The task is to find, among 12 crystals of space group P-6m2 that contain silver, one whose volume per atom is 15.54 Å³ to within 0.40 Å³. Each candidate is calculated in turn with PBEsol in VASP. We do know one thing in advance: the mean atomic mass of each candidate, listed below.

| candidate | mean atomic mass (u) |
|---|---|
| Ag3Au | 130.1 |
| InAg2Sb | 113.1 |
| AgAu2Sn | 155.1 |
| Eu2CuAgAs2 | 104.2 |
| InAg9Sn2 | 110.3 |
| Ag2AuPd | 129.8 |
| CsAl2AgO4 | 44.8 |
| AgAu4Pd | 167.0 |
| Al6CoAg | 41.1 |
| In3Ni6Cu2Ag | 77.6 |
| In6AgHg | 124.7 |
| Li2NbAgO4 | 34.8 |

The search is guided by a trend seen in earlier results for crystals of space group P-6m2 that contain silver, where a higher mean atomic mass mostly goes with a larger volume per atom. We begin with In6AgHg, which gives 24.01 Å³. That is too high, so we turn to a crystal with a lower mean atomic mass: Li2NbAgO4, with 34.8 u. It gives 12.72 Å³. Drawing a straight line through the two latest results, we expect the target at a mean atomic mass of about 57.3 u. We take CsAl2AgO4, at 44.8 u, and obtain 13.00 Å³. We fell short, so next comes In3Ni6Cu2Ag, whose mean atomic mass of 77.6 u is higher. Its result is 15.27 Å³. So this crystal fits the target within the tolerance, and we stop here.